**Matching a target effective electron mass within a set of crystals that contain fluorine**

The question here is which of 13 crystals that contain fluorine has an effective electron mass of 0.58 mₑ, within 0.03 mₑ, where the effective electron mass is calculated with GLLB-SC in GPAW 26.7.0 one candidate at a time. The crystal structures used here had been relaxed beforehand with r2SCAN. We start from the minimum direct gap of each candidate, which earlier calculations provide, as shown in the following table.

```
candidate,structure,minimum direct gap (eV)
BeF2,P6_222,14.661
Y3CF5,P-62m,2.798
SnPbBr2F2,P4mm,4.026
Cs2InAgF6,Fm-3m,5.110
CdSnF6,R-3,7.449
Ca2PF,P-3m1,2.291
BaClF,P4/nmm,9.505
Ba2CdSe2F2,P-4m2,3.530
Ca2AsF,P-3m1,1.661
NaAsF6,R-3,9.709
ZnBe2F6,C222,10.915
Sr2CdSe2F2,P-4m2,3.592
Ca2CdSe2F2,P-4m2,3.621
```

To pick candidates, we rely on what earlier results for crystals that contain fluorine show: those with a larger minimum direct gap mostly also have a larger effective electron mass.

The search begins with Cs2InAgF6, at 0.50 mₑ.

Because the result is too low, we choose CdSnF6 next, whose minimum direct gap of 7.449 eV is larger. Its value is 0.59 mₑ.

With this result the search is complete, as this crystal is the one we set out to find.